# Finding the pressure that gives CuBiSeO (P4/nmm) a chosen lattice parameter a

For CuBiSeO (P4/nmm), we search for the pressure that brings the lattice parameter a to 3.8613 Å, allowing a deviation of 0.0040 Å. All runs use LDA in CP2K. Only the following settings are available for runs: 0, 2.5, 5, 7.5 and 10 GPa.

At 0 GPa, the starting point, the result is 3.8818 Å. At this stage the value is too high. Physics helps with the next step: pressure usually shortens the lattice parameters. We therefore choose 5 GPa, which gives 3.8408 Å. Drawing a straight line through the last two results, we expect the target near 2.5 GPa. We run at 2.5 GPa, the closest setting available, and obtain 3.8596 Å. This result is close enough to the target of 3.8613 Å, and we stop here after three runs.